To find the shear strain between [001] and [110] that brings the mean nearest-neighbour distance of Co3Cu3Pt2 (P4mm) to 2.508 Å (within 0.002 Å), I ran a series of PBEsol calculations with SIESTA. You can't pick an arbitrary value here. Runs are possible only at 0, +1.8, +3.6 and +5.4 %.

The first run, at +5.4 %, gives 2.482 Å. The first run already used the setting at the end of the range, and the value came out too low. That leaves only the settings on one side to try, so the next run was +3.6 %. It gave 2.495 Å. A linear estimate from the last two runs says about +1.8 %. So the next run is at +1.8 %, the nearest available, giving 2.507 Å. The result is within the tolerance around the target, which ends the search after three runs.

The table below lists every run from above in the order it was carried out.

| strain (%) | mean nearest-neighbour distance (Å) |
|---|---|
| 5.4 | 2.482 |
| 3.6 | 2.495 |
| 1.8 | 2.507 |